### Dependence of the uniaxial stress of GaTlAsP (P3m1) on the strain along [0001] under uniaxial stress

A search was made for the strain along [0001] under uniaxial stress at which the uniaxial stress of GaTlAsP (P3m1) equals -2.46 GPa to within 0.20 GPa, using PBEsol as implemented in VASP 6.6.1. Only the settings -2, -1, +1 and +2 % can be examined, as the runs are restricted to these values.

The search begins at +2 %, where the value is 2.25 GPa. It is known that more stretching needs more tensile stress. As the result so far was too high, the search continued with +1 %, yielding 1.14 GPa. A linear estimate based on the two most recent runs places the target near -2.2 %, so the next calculation is made at -2 %, the closest available setting. It yields -2.35 GPa. This is close enough to the target of -2.46 GPa, and the search ended after three runs.